The task was to find, by calculation with PBE in GPAW 26.7.0, the biaxial strain in the (0001) plane at which ZnS (P6_3mc) has a volume per atom of 19.548 Å³ within 0.040 Å³. Keep in mind that we can run it at -3, -2, -1 and 0 %, and at no other setting.

I started at 0 %, which gave 20.130 Å³. Up to now the value is too high. It is known that stretching a crystal usually gives it more volume. Following that, the search moves on to -2 %, where the result is 19.571 Å³. That meets the target within the tolerance, so there was no need to go further. In all, the search used two runs.